## Search among crystals that contain yttrium for a target band gap

Which of 8 crystals that contain yttrium has a band gap of 5.2 eV, within 0.1 eV? The band gap is calculated for one candidate at a time with revPBE in GPAW. All calculations start from structures previously relaxed with PBEsol.

The table below lists the mean atomic mass already known for each candidate.

| candidate | structure | mean atomic mass (u) |
|---|---|---|
| YAlO3 | R-3c | 33 |
| YTiGe | P4/nmm | 70 |
| Y4Bi2S3 | P-6m2 | 97 |
| Y6TaNbO14 | C2/m | 47 |
| Y2H2C | P-3m1 | 38 |
| KY3TeSeS3 | P-6 | 68 |
| LaYSc2O6 | P-3m1 | 41 |
| YAlGaN3 | P2_1 | 38 |

In earlier results for crystals that contain yttrium, the band gap is mostly smaller when the mean atomic mass is higher. This is used to choose the next candidate.

1. The search starts with LaYSc2O6, which gives 3.4 eV.
2. The result falls short of the target. Next is a crystal with a lower mean atomic mass, YAlO3 (33 u), which gives 5.2 eV.

This crystal meets the criterion, so no further candidates are checked.